Finding the biaxial strain in the (100) plane at which WSnO5 (Pmc2_1) reaches the wanted band gap

Goal: the biaxial strain in the (100) plane at which the band gap of WSnO5 (Pmc2_1) reaches 1.918 eV, within 0.005 eV. Calculations with PBEsol in VASP answer this. Runs are possible only at 0, +1, +2 and +3 %.

We start at 0 % and obtain 1.971 eV. Result of the first run: too high, at the end of the range of settings. The search therefore continues on the one remaining side, with +1 %, which gives 1.948 eV. By a straight line through the last two points, the target lies near +2.3 %. At +2 %, the closest available, the result is 1.917 eV. That lies within tolerance of the target of 1.918 eV. The search ends after three runs.

The table lists every run above in the order it was made.

```
strain (%)  band gap (eV)
0                   1.971
1                   1.948
2                   1.917
```